## Screening crystals of space group I4/mmm that contain carbon for a target transverse speed of sound

This section reports on a search among 12 crystals of space group I4/mmm that contain carbon for one with a transverse speed of sound of 3.40 km/s, with a tolerance of 0.09 km/s. Each candidate is calculated in turn with PET-OMAD-S in UPET. The search can draw on the mean atomic mass, which is known for each candidate and listed below.

| candidate | mean atomic mass (u) |
|---|---|
| ZrHf2C3 | 81 |
| Pb4CCl4 | 109 |
| TaNb3C2N2 | 64 |
| Ta2NbC3 | 82 |
| Zr2HfC3 | 66 |
| Ta4NbC5 | 88 |
| HfTi2CN2 | 52 |
| Zr2TiC3 | 44 |
| Ti2Nb2C3N | 41 |
| ZrTi2C3 | 37 |
| Zr2TaC3 | 67 |
| LaNi2B2C | 48 |

Earlier results for crystals of space group I4/mmm that contain carbon show that those with a higher mean atomic mass mostly have a lower transverse speed of sound, and this guides the choice of candidates.

The first candidate is Zr2TiC3, whose transverse speed of sound comes out as 4.96 km/s. As the value is too high, the search moved to a higher mean atomic mass, taking Zr2TaC3 (67 u). The outcome was 4.16 km/s. The last two results, taken on a straight line, point to a mean atomic mass of approximately 89 u. This is best matched among the remaining crystals by Ta4NbC5, with 88 u. The result was 3.38 km/s. This crystal is therefore the one sought, and the search is concluded after three runs.